### Protocol: selecting one of the crystals that contain gallium by its maximum zone-centre phonon frequency without LO shift

The question is which of 9 crystals that contain gallium has a maximum zone-centre phonon frequency without LO shift of 274 cm⁻¹, within 5 cm⁻¹. I calculate the maximum zone-centre phonon frequency without LO shift for one candidate at a time with SG4 in VASP. Known values of the bulk modulus, from earlier calculations, for each candidate:

```
candidate   structure  bulk modulus (GPa)
Ga3CuP2Se2      P-4m2                  78
Sc2AlGa        P4/mmm                  81
Sc2GaAg        P4/mmm                  89
Sc2ZnGa        P4/mmm                  85
GaAgHg2Te4      I-42m                  45
Zn2GaAgTe4      I-42m                  50
Ga2In5As7         R3m                  59
Sc2GaCu        P4/mmm                  92
GaHgSbTe          R3m                  46
```

For crystals that contain gallium, earlier results show the bulk modulus and the maximum zone-centre phonon frequency without LO shift mostly rising together: a higher bulk modulus, a higher maximum zone-centre phonon frequency without LO shift. I choose the candidates with this in mind.

Run 1: Sc2GaAg, with a maximum zone-centre phonon frequency without LO shift of 243 cm⁻¹.

With the result below the target, I go to a higher bulk modulus and calculate Sc2GaCu (92 GPa). It gives 271 cm⁻¹.

This crystal is the one I was looking for, so the search ends here.